Problem: among 14 films that contain cadmium, find one with an electron affinity within 0.070 eV of 4.272 eV. Method: HSE06, in VASP 6.6.1, calculating one candidate after another. A relaxation with PBEsol preceded these calculations and provided the crystal structures.

Earlier calculations give the band gap of each candidate, listed in the table below.

| candidate | crystal structure | film | band gap (eV) |
|---|---|---|---|
| CdAs(010) | Pbca | 7.8 Å | 1.29 |
| Cd2SeS(11-20) | P3m1 | 4.2 Å | 3.22 |
| ZnCdTe2(110) | I-42d | 8.9 Å | 2.48 |
| Mg4CdS5(100) | I-4m2 | 8.1 Å | 3.69 |
| CdHg2Te2S(010) | – | 14 Å, S at the surface | 0.83 |
| CdBiBrO2(010) | P2_1/m | 8.4 Å | 4.01 |
| Mg2ZnCdO4(11-20) | P3m1 | 8.3 Å | 3.06 |
| ZnCdHgSe3(11-20) | P3m1 | 6.3 Å | 2.17 |
| Cd2HgSeS2(11-20) | P3m1 | 6.3 Å | 2.28 |
| Cd2TeS(11-20) | P3m1 | 4.3 Å | 3.21 |
| CdCu2GeSe4(100) | I-42m | 14.3 Å | 1.41 |
| CaCdAsBr(11-20) | P-6m2 | 7.2 Å | 2.45 |
| HgCdSe2(11-20) | P3m1 | 8.7 Å | 1.93 |
| MgZn2CdS4(11-20) | P3m1 | 9.8 Å | 3.57 |

Since earlier results for films that contain cadmium show the electron affinity mostly falling as the band gap rises, we choose candidates with this in mind.

The first candidate is Mg2ZnCdO4(11-20), and its electron affinity comes out as 3.562 eV. The value falls short, which points to a crystal with a smaller band gap. For HgCdSe2(11-20) (band gap 1.93 eV) the calculation yields 4.232 eV. Since this crystal meets the target, the search is finished after two runs.